The target is a lattice parameter a of 4.945 Å for TiSiGe (Fdd2), within 0.003 Å. We calculate with MACE-MPA-0 in MACE 0.3.16 to locate the share of Ti replaced by Zr that gives it. Runs are available at 0, 8.33, 12.5 and 25 % and at no other setting.

At 12.5 %, the first calculation yields 4.917 Å. Since the value falls short of the target and one run gives no direction, we add a run at 0 %. It returns 4.888 Å.

A straight line through the last two runs reaches the target at about 24.6 %. The nearest available setting, 25 %, gives 4.943 Å. That meets the target of 4.945 Å within the tolerance, and the search stops after three runs.